The task is to find the biaxial strain in the (001) plane at which WSi2 (I4/mmm) has a density of 10.09 g/cm³, within 0.01 g/cm³. The calculations use PBEsol in VASP. The available settings are limited to -1.5, -1, -0.5 and 0 %.

The search begins at 0 %, which gives 9.93 g/cm³. So far the value is too low. It is known that stretching a crystal usually lowers its density. This points to -1 % as the next setting. The result is 10.09 g/cm³. This is within the tolerance of the target. The search ends with two runs in total.